The aim was a mean nearest-neighbour distance of 2.592 Å for AlIn7As8 (Pmm2), with a tolerance of 0.002 Å, reached by varying the biaxial strain in the (001) plane. All runs were done in VASP 6.6.1 at the PBEsol level. Runs were available for 0, +1.5, +3 and +4.5 %, and only for these.

The first run, at +3 %, gave 2.613 Å.
The result up to this point was too high, and stretching a crystal usually moves its atoms apart. The search accordingly moved to 0 %, where the value was 2.591 Å.
The search ended here, since the result was within the tolerance.
Interpolation between the runs put exactly 2.592 Å at about +0.14 %.